Picking a crystal from crystals that contain cadmium by its effective electron mass

This page records a search among 12 crystals that contain cadmium for an effective electron mass of 0.532 mₑ (tolerance 0.030 mₑ). Calculations were done one by one with r2SCAN in VASP 6.6.1.

I collected the band gap of the candidates from earlier calculations in this table:

| candidate | band gap (eV) |
|---|---|
| Zn2CdHg3Te6 (Cm) | 0.4 |
| Cd3WN4 (Pmn2_1) | 1.5 |
| ZnCd4SeS4 (Cm) | 1.4 |
| CdAl2O4 (spinel) | 3.4 |
| MgCd4S5 (I-4) | 2.0 |
| Ca3CdC4O12 (P-1) | 4.8 |
| MgZn8CdSe10 (P3m1) | 1.5 |
| NaCdBO3 (C2/c) | 2.7 |
| Mg3Zn2CdSe3S3 (P31m) | 2.4 |
| Cd2SiGeAs4 (I-4) | 0.6 |
| Mg4ZnCdO6 (Cm) | 2.4 |
| Cd6TeSeS4 (P3m1) | 0.3 |

The choice follows a trend seen earlier among crystals that contain cadmium, where a larger band gap mostly goes with a larger effective electron mass. For Cd6TeSeS4, the first one I calculated, the effective electron mass is 0.120 mₑ. Too low. I moved to Mg3Zn2CdSe3S3, whose band gap is larger at 2.4 eV, and got 0.180 mₑ. That is too low, so next is a crystal with a larger band gap: CdAl2O4, with 3.4 eV. It gives 0.330 mₑ. By a straight line through the two latest results, the target lies near a band gap of 4.7 eV. So next is Ca3CdC4O12, at 4.8 eV: 1.003 mₑ. After four runs, the search ends without a match. Going by the results so far and the rule I used to pick candidates, the crystal I am after should have a band gap between 3.4 eV and 4.8 eV, but none of the untried candidates falls in that range. The closest I got was CdAl2O4, at 0.330 mₑ.